The aim is to find the biaxial strain in the (001) plane at which Sb2S3 (C2/m) has a density of 4.94 g/cm³, within 0.01 g/cm³. Method: vdW-DF-C09 in SIESTA. The search is limited to -3, -1.5, 0, +1.5 and +3 %, as runs at other settings are not possible.

A run at 0 % yields 4.88 g/cm³. The current value is too low. It is known that stretching a crystal usually lowers its density. This points to -3 %, and the run there gives 5.00 g/cm³.

A linear estimate from the last two runs puts the target near -1.5 %. The closest setting, -1.5 %, gives 4.95 g/cm³. That result is close enough to 4.94 g/cm³. The search stops after three runs.